Screening crystals of space group R-3 by shear modulus

Goal: among 10 crystals of space group R-3, find one with a shear modulus of 16.9 GPa, within 4.0 GPa. Shear modulus is calculated one candidate at a time with r2SCAN in the unnamed code. For each candidate, formation energy is already known from earlier calculations:

\begin{tabular}{lr}
\hline
candidate & formation energy (eV/atom) \\
\hline
ZnSiO3 & -2.37 \\
CoPtCl6 & -0.71 \\
LiNbO3 & -2.77 \\
ZnSnO3 & -1.72 \\
ZnGeO3 & -1.76 \\
ScAl3O6 & -3.32 \\
PdPt3Se8 & -0.22 \\
MgSiO3 & -2.96 \\
PdSnH6 & 0.21 \\
Pd3PtSe8 & -0.27 \\
\hline
\end{tabular}

For crystals of space group R-3, a higher formation energy has mostly gone with a lower shear modulus in earlier results. That trend steers the selection.

Starting with LiNbO3, the shear modulus comes out as 40.8 GPa.

This is too high, so a crystal with a higher formation energy comes next: ZnGeO3, whose formation energy is −1.76 eV/atom. It gives 62.5 GPa.

ZnGeO3 moves away from the target despite its formation energy. The rule of thumb is only rough. Result too high. Next candidate Pd3PtSe8, formation energy −0.27 eV/atom, higher than before. Result 14.6 GPa.

Target met. This crystal ends the search after three runs.